The band gap of CsCl (CsCl type) as a function of thickness of a film with (110) faces

At what thickness of a film with (110) faces is the band gap of CsCl (CsCl type) equal to 5.664 eV, within 0.006 eV? We settle this with HSE06@PBE calculations in GPAW. The structures used here had already been relaxed with PBEsol. Calculations can be done at 8.6, 11.5, 14.4 and 17.3 Å and at no other settings.

Our first calculation is at 8.6 Å, and it gives 5.557 eV. We started at the edge of the range and landed too low. From here the search can only go one way, so we try 14.4 Å. This gives 5.661 eV. This lands close enough to 5.664 eV, and we stop.